Search over 8 crystals that contain silicon for a band gap of 4.9 eV, within 0.2 eV. One HSE06 calculation per candidate, run in the unnamed code. The calculations used structures previously relaxed with PBEsol.

Candidates with their known mean atomic mass:

| candidate | structure | mean atomic mass (u) |
|---|---|---|
| ZnSiN2 | R3m | 30.37 |
| ZrSi3C4 | P3m1 | 27.94 |
| TiSiO4 | P-3m1 | 23.32 |
| SiGeO4 | Cmmm | 27.45 |
| Si7Ge | P-43m | 33.65 |
| Hf3SiGe2Sn2O16 | Pmm2 | 50.09 |
| VMo2Si2N5 | R3m | 36.90 |
| Si7Sn | Cm | 39.41 |

The choice of candidates follows a trend seen earlier for crystals that contain silicon. Those with a higher mean atomic mass mostly have a smaller band gap.

First candidate: ZrSi3C4, band gap 1.1 eV.

To bring the value up, TiSiO4 is chosen for its lower mean atomic mass (23.32 u). Result: 4.9 eV.

TiSiO4 meets the target with 4.9 eV.